## Search over share of Cd replaced by Mg for a target density in Cd4Te2SeS (Pmm2)

Which share of Cd replaced by Mg gives Cd4Te2SeS (Pmm2) a density of 4.0 g/cm³, within 0.1 g/cm³? Runs with PBEsol in VASP 6.6.1 are used to find it. Runs are available only at 0, 25, 50, 75 and 100 %.

The search starts at 25 %. The result is 5.1 g/cm³.
This is above the target. A second run at 0 % is needed to see the trend. It gives 5.6 g/cm³.
A straight line through the last two runs reaches the target at about 80 %. The nearest available setting is 75 %. It gives 4.0 g/cm³.
This is within the tolerance of the target, so the search stops.